**Search among crystals that contain silicon for a target entropy at 298 K**

Among 11 crystals that contain silicon, one with an entropy at 298 K of 13.8 J/(K·mol of atoms), within 0.7 J/(K·mol of atoms), was sought. Candidates were calculated one after another with PET-OMAD-S in UPET.

Earlier calculations had already given the volume per atom for every candidate. These values are shown in the table.

```json
[
  {"candidate": "Si2GeSn", "structure": "P-4m2", "volume per atom (Å³)": 23.959},
  {"candidate": "SiS2", "structure": "Cc", "volume per atom (Å³)": 22.932},
  {"candidate": "MgSiSe3", "structure": "R-3", "volume per atom (Å³)": 20.932},
  {"candidate": "Si3Sn", "structure": "R3m", "volume per atom (Å³)": 23.284},
  {"candidate": "HfSiO4", "structure": "I4_1/a", "volume per atom (Å³)": 9.613},
  {"candidate": "ScCo2Si2", "structure": "I4/mmm", "volume per atom (Å³)": 13.234},
  {"candidate": "TiNiSi", "structure": "Pnma", "volume per atom (Å³)": 12.805},
  {"candidate": "BaSi2", "structure": "P4_332", "volume per atom (Å³)": 24.785},
  {"candidate": "SrLaCu4Si4", "structure": "Cmmm", "volume per atom (Å³)": 16.643},
  {"candidate": "CrSi2", "structure": "P6_222", "volume per atom (Å³)": 11.597},
  {"candidate": "HfSi2SnO8", "structure": "Cmmm", "volume per atom (Å³)": 10.023}
]
```

The search drew on earlier results for crystals that contain silicon, in which a larger volume per atom mostly coincided with a higher entropy at 298 K.

The first calculation, for CrSi2, returned 17.9 J/(K·mol of atoms).

Since the value exceeded the target, HfSiO4 was chosen for its smaller volume per atom of 9.613 Å³. Its result was 14.3 J/(K·mol of atoms).

This crystal met the target, so the search stopped here.